For AlN (rock salt), the strain along [110] under uniaxial stress is adjusted until the density comes to 4.20 g/cm³, within 0.01 g/cm³. The density is calculated with r2SCAN in VASP. Runs are available only at -3, -2, -1 and 0 %.

The search starts at -1 %. The result is 4.18 g/cm³. The last result was too low. The next setting was chosen on the side indicated by a known effect. That effect is that stretching a crystal usually lowers its density. With -3 %, the value is 4.24 g/cm³. The last two runs, joined by a straight line, point to about -1.7 %. The next run is at -2 %, the nearest setting. It gives 4.21 g/cm³. This is within the tolerance of the target, so the search stops.